**Tuning the volume per atom of Cr2AlC (P6_3/mmc): a search over biaxial strain in the (10-10) plane**

The volume per atom of Cr2AlC (P6_3/mmc) is calculated at several values of biaxial strain in the (10-10) plane with PBEsol in VASP 6.6.1, until it reaches 10.967 Å³ to within 0.030 Å³. The settings open to calculation are limited to -2, -1, 0, +1 and +2 %.

The search begins at 0 %, which gives 10.788 Å³. At this stage the result is too low. It is known that stretching a crystal usually gives it more volume, so the search moved to +1 %, which gave 10.949 Å³. As this is within the tolerance around the target, the search ends.